For HfSn3Se6S2 (P3m1), we search for the biaxial strain in the (0001) plane that gives a volume per atom of 24.748 Å³ within 0.030 Å³. The runs use PBE+D3(BJ) in GPAW 26.7.0. Calculations are available only at -0.8, 0, +0.8 and +1.6 %.

The first run, at 0 %, gives 24.522 Å³. The value so far is too low. Since stretching a crystal usually gives it more volume, the next run uses +0.8 %. It gives 24.755 Å³.

The tolerance is met, and the search ends here. Interpolated, the setting for exactly 24.748 Å³ is about +0.776 %.